## Exercise: finding a target effective electron mass among crystals of three elements

Which of 15 crystals of three elements has an effective electron mass of 0.386 mₑ, to within 0.030 mₑ? The effective electron mass is calculated for one candidate at a time, with r2SCAN in the unnamed plane-wave code. The geometries come from an earlier relaxation with rVV10. For each candidate the band gap is known from earlier work, and the values are shown below.

```
candidate  structure  band gap (eV)
AlB3P4          Amm2           0.56
CdSn3O4         P4mm           0.73
Mo2SeS3         P3m1           0.73
AlB3N4          Amm2           3.00
ZrSn3Se8       P-3m1           0.57
Pb4SO3            Pm           1.70
GeSnS2        Pmc2_1           1.27
In2Ge2O5       P-3m1           0.51
Ge2BrN        Pmn2_1           1.11
B2PN            C2/m           0.97
AlBN2           Amm2           3.12
AlB3As4         Amm2           0.65
Hf3Se2S4       P-3m1           0.97
WMo3O12           Pm           1.71
Y2Ge2Te5       P-3m1           1.03
```

Previous work on crystals of three elements shows that a larger band gap mostly comes with a larger effective electron mass, which gives us a sensible order in which to try the candidates. Our first candidate, Mo2SeS3, gives 0.658 mₑ. To bring the value down, we pick a crystal with a smaller band gap: In2Ge2O5, at 0.51 eV. This gives 0.201 mₑ. A linear estimate from the last two results suggests a band gap of about 0.60 eV. Among those left, ZrSn3Se8 is nearest, with 0.57 eV. Its result is 0.407 mₑ. The target of 0.386 mₑ is met within the tolerance, so this is the crystal we wanted.